# Following the lattice parameter a of P (Pm-3m) as the pressure changes, up to the target value

Using r2SCAN+D3(BJ) in the unnamed code, we look for the pressure that brings the lattice parameter a of P (Pm-3m) to 2.3619 Å, within 0.0030 Å. What we have to work with is a fixed set of settings, namely 0, 2.5, 5 and 10 GPa.

The first run is at 0 GPa, and it comes out at 2.4165 Å. The value so far is too high, and since pressure usually shortens the lattice parameters, the next setting to try is 2.5 GPa, which gives 2.4014 Å. The linear estimate from the last two runs is about 9.0 GPa. We take 10 GPa, as close as we can get, which gives 2.3634 Å. So we have hit the target of 2.3619 Å within the tolerance, and it took three runs in total.